We have 8 crystals of space group F-43m and want one whose density is 15.2 g/cm³, give or take 0.3 g/cm³. The density is calculated with GPAW 26.7.0 at the PBEsol level, one crystal at a time. We can make use of the mean atomic mass, which is known for every candidate and given in this table.

| candidate | mean atomic mass (u) |
|---|---|
| KLaTiSnO6 | 44.1 |
| Cd2AuSn | 135.1 |
| TiTaAlMo | 87.9 |
| CoNiCuSn | 75.0 |
| BaNaCeBiO6 | 60.5 |
| Au8S | 178.6 |
| CaTaFe4 | 74.1 |
| SrZrPt4 | 159.9 |

Earlier results for crystals of space group F-43m show that those with a higher mean atomic mass mostly have a higher density. We use this to guide our choice.

1. First, KLaTiSnO6: the calculation gives 5.9 g/cm³.
2. The result is below the target, so the next candidate should have a higher mean atomic mass. We choose Au8S, with 178.6 u, and get 15.3 g/cm³.

This is close enough, so this crystal is our answer after two runs.